Among 14 crystals of three elements, we search for one with a volume per atom of 10.1 Å³ within 0.6 Å³, calculating each candidate separately with MACE-MPA-0 in MACE. The following table gives the known mean atomic mass of each candidate.

```
candidate	structure	mean atomic mass (u)
LuAgSe2	P2_12_12_1	110.2
CoNi2B3	C2/m	34.8
KFe2Sb2	I4/mmm	78.9
Cu2AuSn	Amm2	110.7
TiAlNi	P3m1	44.5
AlInP2	Cm	50.9
ZnNiPd2	P4/mmm	84.2
Hg3SiO5	P4/nmm	78.9
CdCu2Sn	P-6m2	89.6
WSiGe	C2/m	94.9
Ta3NbO8	C2/m	63.6
Cr3Co3Bi2	P-6m2	93.8
TmCuAs2	P4/nmm	95.6
NbVN2	Pmma	43.0
```

Among crystals of three elements, a higher mean atomic mass has mostly come with a larger volume per atom in earlier results. The search used this to decide which candidate to try. We start with CdCu2Sn, which gives a volume per atom of 19.2 Å³. The result is above the target, so we choose a crystal with a lower mean atomic mass, namely NbVN2 (43.0 u). It gives 9.8 Å³. This crystal is therefore the one the search was looking for.